With MACE-MPA-0 in MACE, the transverse speed of sound of 11 crystals that contain thorium is calculated in turn to find one within 0.080 km/s of 2.343 km/s.

For each candidate, the mean nearest-neighbour distance is known from earlier calculations:

```
candidate    structure  mean nearest-neighbour distance (Å)
Th2InH4         I4/mcm                               2.2607
Th2SbIO2          P4mm                               2.6995
ThHfSi2O8        I-4m2                               1.7547
ThHf3Pd12        P-3m1                               2.8207
ThAl2           P6/mmm                               2.7936
ThPt              Cmcm                               2.9862
ThAl2Pt           Cmcm                               2.8054
Th2SiGeO8        I-4m2                               1.8275
ThB2C             R-3m                               1.7881
ThNi2      cubic Laves                               2.7495
ThPd3         P6_3/mmc                               2.8975
```

Among crystals that contain thorium, a larger mean nearest-neighbour distance mostly goes with lower values of transverse speed of sound, according to earlier results. The search uses this.

First comes ThAl2Pt, which gives 2.017 km/s.

That is too low, so a crystal with a smaller mean nearest-neighbour distance comes next: ThNi2, with 2.7495 Å. It gives 1.303 km/s.

The result for ThNi2 moved away from the target, against the rule of thumb, so the mean nearest-neighbour distance is not all that counts. The search goes on. Since the value falls short, the next candidate is Th2SiGeO8, whose mean nearest-neighbour distance of 1.8275 Å is smaller. The result is 2.932 km/s.

Linear estimate from the last two results: a mean nearest-neighbour distance of about 2.1609 Å. Next is Th2InH4, nearest at 2.2607 Å, giving 2.394 km/s.

That meets the target of 2.343 km/s, and the search stops after four runs.